### Tuning the ionisation energy of Al2O3 (R3m) through the thickness of a film with (11-20) faces

To find the thickness of a film with (11-20) faces at which Al2O3 (R3m) attains an ionisation energy of 6.666 eV, within 0.020 eV, we performed a series of r2SCAN calculations with the unnamed code. Since runs are possible only at 4.5, 6, 7.5 and 9 Å, the answer is restricted to these values.

At 6 Å, the initial run gives 6.920 eV. As this exceeds the target and the direction of the dependence was not yet known, we made a second run at 9 Å and obtained 6.961 eV.

The value moved away from the target with the last step, so a run on the opposite side, at 4.5 Å, was carried out and gives 6.652 eV. This value lies within the tolerance, so the search was complete after three runs.

The following table reports each of these runs in turn, following the order in which they were performed.

```
thickness (Å)  ionisation energy (eV)
6                               6.920
9                               6.961
4.5                             6.652
```